### Tuning the band gap of InP (zinc blende) through the shear strain between [110] and [001]

We seek the shear strain between [110] and [001] at which InP (zinc blende) attains a band gap of 1.120 eV, within 0.007 eV, using G0W0@PBE calculations in VASP. Structural relaxation had been carried out in advance with PBEsol. Calculations are, however, available only at 0, +1.2, +2.4 and +3.6 %, so the answer must be drawn from these settings alone.

A first calculation at 0 % produces 1.210 eV. +1.2 % is taken next, because the first run, made at the outermost setting, returned a value that was too high and so left only one direction open. The value at +1.2 % is 1.167 eV. On a linear estimate, the target should be met at approximately +2.5 %. The closest setting on offer is +2.4 %, and there the result is 1.116 eV. This agrees with the target of 1.120 eV to within the tolerance, and the search ends after three runs.